**Which of the crystals that contain silicon has the wanted Young's modulus**

Our goal is a crystal with a Young's modulus of 194.86 GPa, allowing 3.00 GPa either way. There are 9 crystals that contain silicon to choose from, and each calculation, done with PET-OMat-S in UPET, covers one of them.

We start from the formation energy of the candidates, which earlier calculations provide:

| candidate | formation energy (eV/atom) |
|---|---|
| ZrHf3Ti4Si8 (Pm) | −0.793 |
| ZrTiSi2 (Pmc2_1) | −0.820 |
| FeNi3Si2 (Amm2) | −0.334 |
| Co4NiSi10 (Immm) | −0.444 |
| CoPdSi (P-62m) | −0.505 |
| NiPdPtSi (Pmc2_1) | −0.361 |
| Si3Pb3N8 (C2) | 0.096 |
| Ti2CoNiSi2 (Pmn2_1) | −0.815 |
| TaCoNiSi2 (I-4m2) | −0.489 |

Earlier results for crystals that contain silicon show that those with a higher formation energy mostly have a lower Young's modulus. We use this to guide the choice. We start with ZrHf3Ti4Si8, which gives 224.15 GPa. That's above the target. Next is CoPdSi, whose formation energy is higher at −0.505 eV/atom, and it gives 196.72 GPa. The result is close enough, so the search can stop here with this crystal.